# Searching crystals that contain aluminium for a wanted bulk modulus

Which of 12 crystals that contain aluminium has a bulk modulus of 82.7 GPa, within 5.0 GPa? We calculate the bulk modulus for one candidate at a time with PBEsol in VASP.

From earlier calculations, we have the following values of volume per atom for the candidates.

```
candidate,volume per atom (Å³)
Al2Ga2InP5 (R3m),21.261
ZnAlAu (half-Heusler),17.921
Al3GaSb3P (Amm2),26.857
Al2In2SbP3 (Pm),24.858
AlIn2As3 (P3m1),26.366
Al2Se2S (Cm),23.400
AlCu2Ru (F-43m),12.469
Al3CuRu (I4mm),13.512
Zr3Al3NiCu2 (P-62m),15.987
Al4Ni3Ru (Im-3m),12.136
AlInSbAs (P3m1),28.693
AlGa2B3N6 (Cm),8.429
```

Among crystals that contain aluminium, earlier results indicate that the volume per atom and the bulk modulus tend to move in opposite directions. This is used to guide the choice.

The search opens with Al2Se2S, and its bulk modulus is 32.1 GPa.

The value falls short, so we move to ZnAlAu, with a smaller volume per atom of 17.921 Å³, and obtain 106.7 GPa.

The last two results, joined by a straight line, suggest a volume per atom of about 19.684 Å³. The closest remaining match is Al2Ga2InP5, with 21.261 Å³, giving 81.1 GPa.

This crystal fits the target of 82.7 GPa, which ends the search.